Crystals of space group Imm2: selection by transverse speed of sound

Among 11 crystals of space group Imm2, a crystal is sought whose transverse speed of sound equals 5.810 km/s, within 0.100 km/s. Each candidate is calculated in turn with MACE-MPA-0 in MACE.

The mean atomic mass is already known for every candidate and is listed below.

```
candidate,mean atomic mass (u)
TiV2W3N6,65
CoNi2Si4Ge2,48
Hf3Ti2Nb2C7,64
ZrSi4Ge4C,51
Mg2Zn2CdSe5,69
Zn2Hg2PbS5,90
ZrHfTi2NbN5,53
LiLaRu2O6,44
MgZnAl2Ga2O8,29
ZrHfNb2Si8,57
Si2N2O,20
```

Guided by earlier results for crystals of space group Imm2, in which a higher mean atomic mass mostly came with a lower transverse speed of sound, the search picks its candidates accordingly.

The first candidate is MgZnAl2Ga2O8, with a calculated transverse speed of sound of 4.186 km/s. The value is below the target. Moving to a lower mean atomic mass, the search turns to Si2N2O (20 u), which gives 5.777 km/s. With this value inside the tolerance, the search is complete after two runs.